Among 12 crystals that contain magnesium, we look for a formation energy of −3.820 eV/atom, to within 0.100 eV/atom, running r2SCAN in the unnamed code for one candidate after another. The table below lists the mean atomic mass of each candidate, which is already known.

| candidate | structure | mean atomic mass (u) |
|---|---|---|
| MgZnGe4O10 | Amm2 | 34 |
| Mg2TeSe | I-42d | 64 |
| MgZn3Sb2S | P4/mmm | 71 |
| MgZn2PbTe4 | P-4m2 | 109 |
| MgTiF6 | R-3 | 23 |
| Mg6TeS5 | C2 | 36 |
| MgZnTeSe | Cc | 74 |
| MgBiSbO6 | P4_2nm | 50 |
| Mg3ZnO4 | P4/mmm | 25 |
| Ca3MgO4 | P4/mmm | 26 |
| Mg3Si2GeP6 | C2 | 32 |
| Mg3ZnS4 | Cmmm | 33 |

Among crystals that contain magnesium, earlier results show that a higher mean atomic mass mostly goes with a higher formation energy, and the choice follows this.

Starting with MgZn3Sb2S gives −0.011 eV/atom. Since the result exceeds the target, MgTiF6 follows, with a lower mean atomic mass of 23 u, and yields −3.765 eV/atom. The search ends here, after two runs: this crystal meets the target, −3.820 eV/atom.